This section determines the share of Te replaced by Se that gives ZnCdTe2 (R3m) a density of 5.42 g/cm³, within 0.01 g/cm³, from MACE-MPA-0+D3(BJ) calculations in MACE 0.3.16. The available settings are limited to 0, 25, 50, 75 and 100 %.

The search begins at 25 %, which gives 5.60 g/cm³. The result lies above the target, so we probe 0 % to see which way the value moves. This run gives 5.66 g/cm³.

From a straight line through the two most recent runs, the target lies at roughly 100 %. At 100 %, the closest available setting, we find 5.42 g/cm³. This lies within the tolerance of the target, and the search ends here.